Using PBE in VASP 6.6.1, the band gap is calculated for candidates from a set of 11 crystals of space group Cm, one after another, until one reaches 0.47 eV within 0.05 eV. The table below lists the formation energy of each candidate, taken from earlier calculations.

| candidate | formation energy (eV/atom) |
|---|---|
| GaIn5Sb4AsP | −0.142 |
| AlGa2SbP2 | −0.343 |
| MgZn4O5 | −1.676 |
| Ga3SbTe5Se | −0.195 |
| Zn3CdSeS3 | −0.726 |
| Y2AlInN4 | −0.937 |
| AlGaIn4As5P | −0.282 |
| Ga4As3P | −0.360 |
| Hf2TiVO8 | −3.093 |
| MnSnBi2O6 | −1.312 |
| Ge5Pb3 | 0.239 |

Earlier results for crystals of space group Cm indicate that the formation energy and the band gap mostly move in opposite directions. Candidates with a higher formation energy are therefore expected to have a smaller band gap.

1. The first calculation is made for Ge5Pb3 and yields 0.00 eV.
2. This is too low, so the next candidate should have a lower formation energy: Ga4As3P, with −0.360 eV/atom. It gives 0.46 eV.

That result is within the tolerance, so this is the crystal that was sought.